Finding a target elastic constant C13 among crystals that contain tellurium

Sought here is a crystal among 14 crystals that contain tellurium with an elastic constant C13 of 49.14 GPa, within 1.00 GPa. Values come from SevenNet-l3i5 in SevenNet, one candidate at a time.

The volume per atom of each candidate is known from earlier calculations, as listed below.

| candidate | volume per atom (Å³) |
|---|---|
| Pb3Te2S (P-3m1) | 32.5 |
| Al3Te2S (P-3m1) | 21.8 |
| Ga3Te2S (P-3m1) | 23.9 |
| AgSbTeSe (P3m1) | 27.0 |
| In3Te2S (P-3m1) | 28.0 |
| MgPbTeSe (R3m) | 28.4 |
| ZnCoTe2 (P-3m1) | 20.1 |
| HgPbTe2 (P3m1) | 42.4 |
| Eu2TeSe (R-3m) | 32.4 |
| Zn3TeO6 (R3) | 11.3 |
| ZnSnTe2 (R-3m) | 28.2 |
| Ge2SnTeSe2 (P-3m1) | 26.0 |
| InAgTeS (R3m) | 24.0 |
| Cd4TeSeS2 (P3m1) | 29.5 |

Guiding the choice is a trend from earlier results for crystals that contain tellurium: those with a larger volume per atom mostly have a lower elastic constant C13. The first candidate is Ge2SnTeSe2, and its elastic constant C13 comes out as 38.65 GPa. Too low. Turning to a smaller volume per atom, the next candidate is Al3Te2S (21.8 Å³), which gives 41.54 GPa. Below target, so the search moves to a smaller volume per atom: ZnCoTe2 at 20.1 Å³ gives 49.06 GPa. This crystal is the one sought, matching 49.14 GPa. The search ends after three runs.